# Finding the biaxial strain in the (0001) plane at which WN (WC type) reaches a given density

Search for the biaxial strain in the (0001) plane that brings the density of WN (WC type) to 16.2 g/cm³, within 0.1 g/cm³, using PBE calculations in GPAW 26.7.0. We are restricted to -3, -1.5, 0, +1.5 and +3 %. Any other setting cannot be run.

Starting at 0 % gives 15.9 g/cm³. -3 % next, because the value is too low and stretching a crystal usually lowers its density. Result: 16.5 g/cm³.

Drawing a straight line through the last two points puts the target near -1.5 %. The closest setting on offer is -1.5 %. Result: 16.2 g/cm³. This is close enough to 16.2 g/cm³, so the search ends here, after three runs.

Each of the runs above appears in the following table, in chronological order.

```
strain (%),density (g/cm³)
0,15.9
-3,16.5
-1.5,16.2
```